Finding the biaxial strain in the (100) plane at which Ba2TiTaO6 (P4/mmm) reaches a target strain normal to the plane

At which biaxial strain in the (100) plane does the strain normal to the plane of Ba2TiTaO6 (P4/mmm) reach -0.60 %, within 0.10 %? We answer this with PBEsol calculations in VASP 6.6.1. Only a fixed set of settings can be used. These are -2.4, -1.2, +1.2 and +2.4 %.

Our first calculation is at -2.4 %. It yields 1.48 %. So far the result is too high. Because a crystal that is stretched in a plane usually gets thinner across it, the next setting is -1.2 %. It gives 0.71 %. We draw a straight line through the last two results. It meets the target near +0.8 %. We run at +1.2 %, the closest setting, and get -0.66 %. It is within the tolerance. So three runs were enough to reach the target.